### Tuning the minimum direct gap of GaP (zinc blende) through the biaxial strain in the plane normal to [111]

I looked for the biaxial strain in the plane normal to [111] at which GaP (zinc blende) has a minimum direct gap of 1.95 eV, within 0.02 eV. The runs used r2SCAN in the unnamed code. The calculations can only be done at 0, +0.42, +0.83, +1.25, +1.67, +2.08 and +2.5 %, so those are the values to pick from.

I started at +1.67 %. That gave 1.99 eV.

That is too high. One run doesn't tell which way to go, so I ran a second one at +1.25 %. It gave 2.09 eV.

The last step moved away from the target. Next was +2.5 %, in the other direction. That gave 1.81 eV.

The runs at +1.67 % and +2.5 % bracket the target. Next was +2.08 %, in between. That gave 1.90 eV.

+1.67 % and +2.08 % are neighbours among the settings. The target of 1.95 eV lies between their results, but neither is within the tolerance. The closest is +1.67 %, with 1.99 eV. A straight line between the two reaches the target at about +1.85 %.